**Zr4Ge3Sn (P3m1): density against biaxial strain in the (0001) plane**

At which biaxial strain in the (0001) plane does the density of Zr4Ge3Sn (P3m1) reach 6.46 g/cm³, within 0.01 g/cm³? Calculations with PET-OMat-S in UPET 0.3.1 answer this. The available settings are -1.2, 0, +1.2 and +2.4 %, and no others.

Start at 0 %. The result is 6.54 g/cm³.

At this point the value is too high. The next setting follows from a known fact: stretching a crystal usually lowers its density. So we take +1.2 %. This gives 6.45 g/cm³.

This is within the tolerance of the target value. We stop here after two runs.